# Lattice parameter c of KLaZr2O6 (Pmm2) as a function of pressure

We seek the pressure that brings the lattice parameter c of KLaZr2O6 (Pmm2) to 4.085 Å, within 0.005 Å, using PBEsol calculations in VASP 6.6.1. Only the settings 0, 2, 4, 6 and 8 GPa are available for calculation.

Starting at 0 GPa: 4.135 Å.

It is known that pressure usually shortens the lattice parameters. With the value too high, the search moves to 2 GPa, which gives 4.110 Å.

A straight line through the last two runs reaches the target at about 4.0 GPa. The nearest available setting is 4 GPa, which gives 4.086 Å.

This is close enough to the target, and the search ends here after three runs.